Aim: find the pressure at which HgPbTe2 (R-3m) has a density of 9.03 g/cm³, within 0.03 g/cm³. Method: optB88-vdW, run in CP2K. Runs are possible only at 0, 1, 2 and 4 GPa.

At 0 GPa, the first calculation gives 8.32 g/cm³. The value so far is too low. Since pressure raises the density, the next setting is 1 GPa, on the side this points to. It gives 8.51 g/cm³. A straight line through the last two runs reaches the target at about 3.7 GPa. The nearest available setting, 4 GPa, gives 9.02 g/cm³. That meets the target of 9.03 g/cm³ within the tolerance, so no further runs are needed.